Searching films with (100) faces that contain tellurium for a target ionisation energy

Among 10 films with (100) faces that contain tellurium, we search for one with an ionisation energy of 5.51 eV within 0.04 eV. Candidates are computed one by one using HSE06 in VASP 6.6.1. Geometry relaxation had been carried out with PBE before these calculations.

Previously calculated values of the band gap for all candidates are collected in the table that follows.

| candidate | crystal structure | film | band gap (eV) |
|---|---|---|---|
| MgHg2Te2Se(100) | I-4m2 | 9.2 Å | 1.6 |
| Pb5Te4Se(100) | C2/m | 19.8 Å | 1.2 |
| Zn4CdTe5(100) | I-4m2 | 8.9 Å | 2.4 |
| MgZnTe2(100) | Pmn2_1 | 8.9 Å | 3.1 |
| Mg5Te2S3(100) | I-4m2 | 8.6 Å | 3.0 |
| SnPb4Te4Se(100) | Imm2 | 9.1 Å | 1.2 |
| Zn5TeSe2S2(100) | I-4m2 | 8.1 Å | 2.5 |
| ZnHg2Te3(100) | Imm2 | 9.1 Å | 1.5 |
| Sc2GeTe2Se2(100) | Imm2 | 8.5 Å | 1.1 |
| Zn3Te2S(100) | I-4m2 | 4.2 Å | 2.8 |

For films with (100) faces that contain tellurium, earlier results show that a larger band gap mostly goes with a higher ionisation energy. This trend guides the choice of the next candidate.

For MgHg2Te2Se(100), the first candidate, the calculated ionisation energy is 5.82 eV. Next is Sc2GeTe2Se2(100), whose band gap of 1.1 eV is smaller. Its result is 4.89 eV. A straight line through the last two results puts the target at a band gap of about 1.4 eV. Closest among those left is ZnHg2Te3(100) (1.5 eV), which gives 5.53 eV. Matching the target of 5.51 eV, this crystal is the one sought, found after three runs.